# A search among crystals of space group I-4 for a chosen maximum atomic spin moment

The question was which of 8 crystals of space group I-4 has a maximum atomic spin moment of 0.4 μB, within 0.1 μB. The maximum atomic spin moment had to be calculated with PBE in CP2K for one candidate at a time. The table below lists the volume per atom of each candidate, as known from earlier calculations.

| candidate | volume per atom (Å³) |
|---|---|
| TaOsAs2O8 | 11.46 |
| BaRuSnPbO6 | 14.12 |
| BaSrRuPbO6 | 15.41 |
| LiNiAsO4 | 13.22 |
| BaSrRuSnO6 | 13.98 |
| LiMnAsO4 | 14.17 |
| TaOsBi2O8 | 14.10 |
| TaOsSb2O8 | 13.33 |

Earlier results for crystals of space group I-4 show that those with a larger volume per atom mostly have a larger maximum atomic spin moment. I used this to guide the choice of candidates.

The search began with TaOsBi2O8, which gave 0.6 μB. Since this exceeds the target, I turned to a crystal with a smaller volume per atom, namely TaOsSb2O8 (13.33 Å³), and obtained 0.5 μB. The search can stop here, as this crystal matches the target value, 0.4 μB.